We want to find, among 13 crystals that contain selenium, a crystal whose density is 6.33 g/cm³, allowing 0.10 g/cm³. The density is calculated for one candidate after another with PBEsol in the unnamed code. The table below lists the known mean atomic mass of each candidate.

| candidate | structure | mean atomic mass (u) |
|---|---|---|
| AlGa2InSe6 | R3 | 75.51 |
| Ru4Te5Se3 | R3 | 106.60 |
| ZnCdHgSe3 | P3m1 | 102.55 |
| Zn2SeO | P-4m2 | 56.43 |
| Y4Se3 | R-3m | 84.65 |
| Cu6TeSeS4 | P3m1 | 59.67 |
| Zn3Te2Se | P3m1 | 88.39 |
| LiAlNi4Se8 | F-43m | 64.32 |
| TiSe2 | P4_2/nmc | 68.60 |
| Nb4Se3S | P-6m2 | 80.07 |
| Li4SeSO8 | P-1 | 19.06 |
| ZnPbSe2 | R-3m | 107.63 |
| CdSn5Se6 | C2/m | 98.32 |

We are guided by earlier results for crystals that contain selenium, in which those with a higher mean atomic mass mostly show a higher density.

The first candidate is Ru4Te5Se3, and its density comes out as 8.85 g/cm³. Too high. The next candidate, LiAlNi4Se8, has a lower mean atomic mass of 64.32 u and gives 5.76 g/cm³. The straight line through the two most recent results meets the target at a mean atomic mass near 72.12 u. So AlGa2InSe6 is next, at 75.51 u, and it gives 5.70 g/cm³. Contrary to the rule of thumb, AlGa2InSe6 took us further from the target. The mean atomic mass alone does not decide the outcome, and we carry on. Since the value is too low, we pick a candidate with a higher mean atomic mass. That is Y4Se3, at 84.65 u, which yields 5.65 g/cm³. Y4Se3 did not behave as the rule of thumb predicts, since its result moved away from the target. So the mean atomic mass is not everything, and we continue. We are below the target, so we move to a higher mean atomic mass and take ZnCdHgSe3 (102.55 u). The result is 6.45 g/cm³. From a linear estimate based on the last two results, the target lies at a mean atomic mass of about 99.86 u. The nearest remaining candidate, CdSn5Se6 with 98.32 u, gives 6.34 g/cm³. So this is the crystal in question, and no further candidates need to be checked.